For CsBa (C2/m), the strain along [010] under uniaxial stress was sought at which the transverse strain equals 0.33 %, within 0.03 %. The answer was obtained from PBEsol calculations in VASP. Only -1, -0.5, +0.5 and +1 % are available as settings for these runs.

At +1 %, the first run gave −0.30 %.

It is known that a crystal that is stretched in one direction usually shrinks across it. With the current value too low, the search was therefore moved to +0.5 %, where −0.15 % was found.

By a linear estimate through the last two runs, about −1.10 % would be needed. At −1 %, the nearest setting available, 0.32 % was obtained.

This agrees with the target of 0.33 % within the tolerance. In total, three runs were made.